The question here is at which biaxial strain in the (001) plane the volume per atom of HfTi3N4 (P4/mmm) reaches 10.340 Å³, within 0.020 Å³. Calculations with SevenNet-0 in SevenNet 0.13.0 are used to answer it. Within this work, runs are possible at -1, -0.5, 0, +0.5 and +1 % and at no other settings.

With 0 % as the first setting, the result is 10.223 Å³.

It is known that stretching a crystal usually gives it more volume. With the present value too low, the next run therefore uses +1 %, which yields 10.378 Å³.

With the target bracketed by the runs at 0 % and +1 %, the setting +0.5 % in between is chosen next. The result is 10.300 Å³.

Between the neighbouring settings +0.5 % and +1 %, the results bracket the target of 10.340 Å³ without either falling inside the tolerance. The search therefore finds no suitable setting. Closest is +1 %, which gives 10.378 Å³, and a straight line between the two results meets the target at about +0.76 %.